# Which of the crystals of space group I4/mmm has the wanted mean nearest-neighbour distance

Aim: among 9 crystals of space group I4/mmm, find one with a mean nearest-neighbour distance of 2.5065 Å, within 0.0500 Å. Candidates are calculated one by one with PBE in the unnamed plane-wave code. The mean atomic mass of each candidate is already known:

```
candidate,mean atomic mass (u)
LuRu2Si2,87
SnPb4S5,111
Ga2BC2,35
Mn2Ni,56
Sr2CaCl6,48
Al6CuPt2,68
Zr2Au,126
ZrTi2,62
LaC2,54
```

Earlier results for crystals of space group I4/mmm show that a higher mean atomic mass mostly goes with a larger mean nearest-neighbour distance, which guides the choice.

First up is Zr2Au, at 2.9976 Å.

The result is too high. Next comes LuRu2Si2, whose mean atomic mass is lower (87 u). It gives 2.5266 Å.

That matches the target of 2.5065 Å, so this is the crystal sought, found after two runs.